### Finding the volume per atom that gave Ru (bcc) a set pressure

Goal: a pressure of 27.8 GPa (within 2.0 GPa) for Ru (bcc), to be reached by adjusting the volume per atom. All runs used revPBE in VASP. Only the settings 13.261, 14.99, 15.567 and 16.143 Å³ were available for runs.

Run 1 was made at 15.567 Å³ and gave -16.9 GPa. The value so far was too low. Since a smaller volume means a higher pressure, the next run used 14.99 Å³, on the side this pointed to, and gave -9.4 GPa. Still short of the target after a step in the right direction, so the setting was moved on to 13.261 Å³. Result: 27.2 GPa. This result was close enough to the target of 27.8 GPa, within the tolerance, and the search was finished.